### Screening crystals of two elements by density

I am looking for a crystal among 11 crystals of two elements whose density is 6.16 g/cm³, within 0.50 g/cm³. Each candidate is calculated in turn with PBE+SOC in the unnamed plane-wave code. The candidates and their known mean atomic masses are:

```
candidate  structure  mean atomic mass (u)
TlI        rock salt                165.64
YbSe       rock salt                126.01
NbW           P4/mmm                138.37
BaCa3          Fm-3m                 64.39
GaGe           I-4m2                 71.18
BaSr3          Fm-3m                100.05
TaRe            Cmmm                183.58
TaMo            Cmmm                138.45
ZrSi2         I4/mmm                 49.13
TaC        rock salt                 96.48
TaGe           I-4m2                126.79
```

For crystals of two elements, earlier results suggest that a higher mean atomic mass mostly goes with a higher density, and the choice of candidates follows this.

TaRe is calculated first and gives 18.58 g/cm³. That is too high, so the next candidate should have a lower mean atomic mass: TaC, with 96.48 u. It gives 14.31 g/cm³. Above target. The next choice is ZrSi2, with a lower mean atomic mass of 49.13 u, giving 4.94 g/cm³. The last two results, on a straight line, call for a mean atomic mass near 55.30 u. BaCa3 comes closest with 64.39 u and gives 2.31 g/cm³. BaCa3 does not follow the rule of thumb: its result moved away from the target. So mean atomic mass is not the whole story. The search goes on. Since the value is too low, a higher mean atomic mass is needed. GaGe has 71.18 u and gives 6.16 g/cm³. This is the crystal that was looked for, so the search ends here.